The electronic permittivity of GaAlN2 (R-3m) is calculated at several values of pressure with PBEsol in VASP 6.6.1, until it reaches 6.170 to within 0.010. Results can only be obtained for 0, 3, 6 and 12 GPa.

Starting at 12 GPa, the result is 6.055.

With the first result too low at an end of the range, only one side of the settings was left to try. Setting 3 GPa came next and yielded 6.245.

A linear estimate from the last two runs puts the target at roughly 6.6 GPa. The closest setting available is 6 GPa, and it gives 6.176.

That is close enough to the target of 6.170, and the search stops after three runs.